This search targets a minimum optical phonon frequency of 121.78 cm⁻¹ (within 0.60 cm⁻¹) for ZnSnO3 (R-3), varying the biaxial strain in the (0001) plane. All runs use rigid-ion Morse in LAMMPS 22 Jul 2025. Runs can be performed at 0, +0.5, +1 and +1.5 %, but not at any intermediate setting.

The first calculation, at +1.5 %, yields 117.76 cm⁻¹. Starting from an extreme setting, the first result came out too low. This leaves the settings on one side only, and the next run, with +1 %, yields 121.51 cm⁻¹. This lies within the tolerance, which completes the search.